# Finding the biaxial strain in the (0001) plane that gives LuRu3B2 (P6/mmm) a target in-plane stress

Which biaxial strain in the (0001) plane brings the in-plane stress of LuRu3B2 (P6/mmm) to 9.8 GPa, within 1.0 GPa? The answer is sought with r2SCAN in GPAW. Calculations are available only at the following settings: -3, -1.5, +1.5 and +3 %.

At -1.5 %, the result is -7.6 GPa. So far the result is too low. It is known that more stretching needs more tensile stress. The search therefore continues with +1.5 % and obtains 6.7 GPa. The direction was right, the step too small. A run at +3 %, further on, gives 12.6 GPa. The search ends without a match. Settings +1.5 % and +3 % are neighbours, and their results enclose the target of 9.8 GPa, yet both miss the tolerance. Closest is +3 % at 12.6 GPa. Linear interpolation places the target near +2.3 %.